Selecting from crystals of space group C2/m by transverse speed of sound

Among 10 crystals of space group C2/m, a crystal with a transverse speed of sound of 2.070 km/s, within 0.100 km/s, is sought. Candidates are calculated one after another with PET-OMat-S, using UPET. Earlier calculations provide the volume per atom for every candidate. These values are given in the following table.

```
candidate   volume per atom (Å³)
Zr7HfC6N2                 12.770
TaNbV2C4                  10.219
Al2NiRh                   13.474
Hf2Ti5N7                  10.291
MnFeB8                     7.302
In2Ni3Bi2                 19.986
PtSn3Se4S4                25.405
TiNbAl6                   15.947
Ca5SeS4                   23.996
Li2VMn3O8                 10.705
```

Earlier results show a trend for crystals of space group C2/m: those with a larger volume per atom mostly have a lower transverse speed of sound. Candidates are chosen with this in mind.

The first calculation concerns TiNbAl6. Its transverse speed of sound comes out at 4.661 km/s. The result lies above the target. Moving to a larger volume per atom, the next candidate is PtSn3Se4S4 (25.405 Å³), which gives 2.067 km/s. The crystal thus meets the target of 2.070 km/s, and the search concludes.